**Finding the biaxial strain in the (001) plane that gives Cu4HN (P-43m) a chosen in-plane stress**

The question is at which biaxial strain in the (001) plane the in-plane stress of Cu4HN (P-43m) reaches -0.66 GPa, within 0.08 GPa. Calculations with PET-OMat-S in UPET 0.3.1 answer it. Runs are available only at -2.4, -1.2, +1.2 and +2.4 %.

The first run, at +2.4 %, gives 0.90 GPa. The next run uses +1.2 % and gives 0.32 GPa. This choice follows from the last result, which was too high, and from the fact that more stretching needs more tensile stress. A straight line through the last two runs reaches the target at about -0.8 %. The nearest setting available is -1.2 %. It gives -0.21 GPa. A straight line through the last two points crosses the target at about -3.2 %. The run at -2.4 %, the nearest setting, gives -0.71 GPa. The target is met at -2.4 %, with -0.71 GPa. In total, four runs were made.